We want the biaxial strain in the (001) plane at which PbTe (rock salt) has a strain normal to the plane of -0.24 %, give or take 0.02 %. The runs below use PBEsol in VASP 6.6.1. Only the following settings are available for the runs: -3, -1.5, +1.5 and +3 %.

I started at -1.5 %, which gives 0.10 %. At this point the result is too high. The physics helps here: a crystal that is stretched in a plane usually gets thinner across it. So +3 % is the sensible next step, and it returns -0.24 %. That is within the tolerance, so the search stops here.